**Finding the pressure that gives Al3GaS4 (I-42m) the wanted mean nearest-neighbour distance**

This memo records a search for the pressure at which Al3GaS4 (I-42m) reaches a mean nearest-neighbour distance of 2.406 Å, give or take 0.002 Å. All runs use PBEsol in the unnamed code. The settings open to me are 0, 2.5, 5 and 7.5 GPa. Nothing in between can be run.

At 0 GPa the result is 2.428 Å. The value so far is too high. Since pressure usually brings the atoms closer together, I moved to 5 GPa, which gave 2.406 Å. This is close enough to the target of 2.406 Å, and the search ends after two runs.